For LaBiS2O (single layer), we searched for the share of S replaced by Se at which the film height equals 11.53 Å to within 0.02 Å, using PBE as implemented in VASP 6.6.1. Runs could be performed only at 0, 25, 50, 75 and 100 %.

The first run, at 0 %, gives 11.23 Å.

Because the first run was made at an extreme setting and its value came out too low, the search can move in one direction only. With 50 %, the result is 11.58 Å.

The values at 0 % and 50 % lie on either side of the target, so we tried 25 %, which lies between them, and obtained 11.53 Å.

That result lies within the tolerance, so the search stops after three runs.